Which of the films that contain aluminium meets a target electron affinity

To find an electron affinity of 3.52 eV, within 0.06 eV, among 13 films that contain aluminium, we evaluate the candidates one at a time with HSE06 in VASP. Before these calculations, the crystal structures had been relaxed with r2SCAN.

Previous calculations fix the band gap of every candidate. The table below gathers these results.

| candidate | crystal structure | film | band gap (eV) |
|---|---|---|---|
| GaAlAs2(11-20) | R3m | 10.0 Å | 1.4 |
| AlGa4Sb2As3(11-20) | R3m | 8.3 Å | 1.5 |
| Al4GaAsP4(11-20) | R3m | 5.8 Å | 1.1 |
| BaAlGeF(101) | P4/nmm | 3.9 Å | 1.3 |
| AlIn2P2N(11-20) | P3m1 | 5.8 Å | 1.5 |
| Al2PN(11-20) | P3m1 | 5.2 Å | 2.3 |
| Al5SbAs2P2(010) | Imm2 | 6.0 Å | 0.4 |
| ScAl5N6(010) | C2/m | 8.8 Å | 1.9 |
| AlGa3PN3(010) | Cm | 6.7 Å | 2.7 |
| AlSb(110) | zinc blende | 6.5 Å | 0.6 |
| Al2InSbAs2(100) | Imm2 | 8.4 Å | 1.5 |
| Al2In2P3N(11-20) | P3m1 | 7.7 Å | 1.9 |
| AlIn2Sb3(100) | I-4m2 | 6.8 Å | 0.7 |

Earlier results for films that contain aluminium show that those with a larger band gap mostly have a smaller electron affinity, and this guides the choice of the next candidate.

First in line is AlGa4Sb2As3(11-20), with a calculated electron affinity of 3.75 eV.

The value lies above the target, and ScAl5N6(010), with a larger band gap of 1.9 eV, comes next. The calculation yields 3.56 eV.

This crystal fits the target of 3.52 eV, and the search concludes after two runs in total.